Using VASP and r2SCAN, we search for the pressure at which Al2GaSb2As (Imm2) reaches a maximum zone-centre phonon frequency without LO shift of 371.91 cm⁻¹ within 2.00 cm⁻¹. Calculations are available only at the following settings: 0, 1.5, 3, 4.5 and 6 GPa.

The first run, at 0 GPa, gives 350.78 cm⁻¹. Since the opening run sat at an end of the available settings and fell short of the target, the search can move in one direction only. The next candidate is 1.5 GPa, which yields 362.19 cm⁻¹. A straight line through the last two runs reaches the target at about 2.8 GPa. The nearest available setting is 3 GPa, which gives 372.83 cm⁻¹. Since this result is within the tolerance of the target, no further run is needed.